What pressure brings the density of AuBr (I4_1/amd) to 8.95 g/cm³, within 0.10 g/cm³? This was settled by calculations with PBE, using ABINIT. Only 0, 2, 4 and 6 GPa are available as settings for these runs.

At 0 GPa, the first run gave 7.09 g/cm³.
Because the result so far was too low and pressure raises the density, 2 GPa was chosen next. It gave 8.21 g/cm³.
The last two runs, joined by a straight line, reach the target at about 3.3 GPa. The run at 4 GPa, the nearest available setting, gave 8.89 g/cm³.
The tolerance is met by this value, so the search was concluded.